## Target lattice parameter c of BaSrCoNiO5 (Pmmm): search over pressure

At which pressure does the lattice parameter c of BaSrCoNiO5 (Pmmm) reach 5.58 Å, within 0.01 Å? This is determined by calculations with PBE+U in VASP. No settings other than 0, 2, 4 and 8 GPa were considered in the calculations.

A first run is made at 4 GPa. It gives 5.52 Å. The next run used 0 GPa, which gave 5.58 Å. This setting was chosen on the side indicated by physics, since pressure usually shortens the lattice parameters and the preceding value was too low. This value lies within the tolerance, so the search was concluded after two runs.